To find which of 12 crystals that contain titanium has an elastic constant C44 of 30.92 GPa within 5.00 GPa, I calculated the candidates one by one with SevenNet-0 in SevenNet 0.13.0. Earlier calculations provide the mean nearest-neighbour distance for each candidate, as listed in the following table.

```
candidate   structure  mean nearest-neighbour distance (Å)
Ti2TaSi2       P4/mbm                                 2.51
Sc3TiN4         Pm-3m                                 2.22
Ba3HfTi2O9      P-3m1                                 2.19
Sc2TiBiO6          R3                                 2.07
TiMo        CsCl type                                 2.74
Ti2CoCu        P4/mmm                                 2.58
TiNbAlMo        F-43m                                 2.77
TiCrC2           R-3m                                 2.07
HfTi2Nb2N5        R3m                                 2.17
Ti2CN          P4/mmm                                 2.14
Ti2VCN2         P-3m1                                 2.11
Ba2TiNbO6      P4/mmm                                 2.20
```

For crystals that contain titanium, earlier calculations show that the elastic constant C44 mostly falls as the mean nearest-neighbour distance rises: a larger mean nearest-neighbour distance usually comes with a lower elastic constant C44. This guided my choice.

For the first candidate, TiNbAlMo, the calculation gives 22.86 GPa. Because this is too low, I picked TiMo next, with a smaller mean nearest-neighbour distance (2.74 Å). The calculation yields 30.55 GPa. That is within the tolerance of the target, and I stopped the search at this crystal.